The aim is to identify which of 11 crystals of two elements has a Fermi velocity of 4.72 ×10⁵ m/s, to within 0.10 ×10⁵ m/s. The Fermi velocity is calculated with PBE in PySCF, one candidate at a time. Structural relaxation had been carried out beforehand with PBE+D3(BJ), and the resulting structures were used without further change.

The mean atomic mass of each candidate is already known and is listed in the following table.

```
candidate	structure	mean atomic mass (u)
PtAs2	I4/mmm	115
GaS	NiAs type	51
PtBi2	I4/mmm	204
CuSe	P4/nmm	71
InSb	P4/nmm	118
MoS2	R-3m	53
PtSb2	I4/mmm	146
PtPb2	I4/mmm	203
TiSe2	CdI2 type	69
NbTe2	CdI2 type	116
PtSn2	I4/mmm	144
```

For crystals of two elements, previous results suggest that the mean atomic mass and the Fermi velocity tend to rise together: those with a higher mean atomic mass mostly have a higher Fermi velocity. This serves as a guide in the present search.

The calculation for MoS2, taken first, gives 4.08 ×10⁵ m/s. This value is too low, so a crystal with a higher mean atomic mass is considered next: CuSe, whose mean atomic mass is 71 u. It gives 4.77 ×10⁵ m/s. The deviation from the target lies within the tolerance. This crystal is accordingly the one sought, found after two runs.